The task is set for Cu2AgSn (Pmn2_1). At which biaxial strain in the (001) plane does its in-plane stress come to -0.72 GPa, within 0.10 GPa? Calculations with PET-OMAD-S in UPET 0.3.1 are used to answer this. No settings other than -1, -0.5, +0.5 and +1 % can be used for the runs.

The search is started at +1 %. The result is 1.44 GPa.
The present value is too high. The side to search is set by a known relation: more stretching needs more tensile stress. Accordingly -0.5 % is used. It yields -0.70 GPa.
This is within the tolerance, and the search ends.